Using LDA in the unnamed code, we look for the pressure at which the band gap of Ga2SeS (P-6m2) comes to 1.02 eV, with a tolerance of 0.01 eV. Only the settings 0, 1, 2 and 3 GPa are open to us for calculations.

The search starts at 0 GPa, where the result is 1.10 eV.

I start at one end of the range, and the result is too high. This leaves settings on one side only. With 2 GPa, the value becomes 0.94 eV.

A linear estimate from the last two points puts the target at about 1.0 GPa. The closest setting available is 1 GPa, and it yields 1.02 eV.

Since the value is within the tolerance, the search ends.